To find the uniaxial strain along z that brings the volume per atom of HgTe (zinc blende) to 34.16 Å³ (within 0.07 Å³), I ran a series of LDA calculations in the unnamed plane-wave code. Keep in mind that I can only compute at -3, -2.5, -1.5, -1, -0.5, 0, +0.5, +1, +1.5, +2, +2.5 and +3 %.

At 0 % the first calculation gives 33.31 Å³.

The result so far is too low, and stretching a crystal usually gives it more volume. That points to +1 %, and the run there gave 33.64 Å³.

A linear estimate from the last two runs gives roughly +2.58 %, so the next run was at +2.5 %, the closest I can do, with 34.14 Å³.

That falls inside the tolerance, and the search took three runs in total.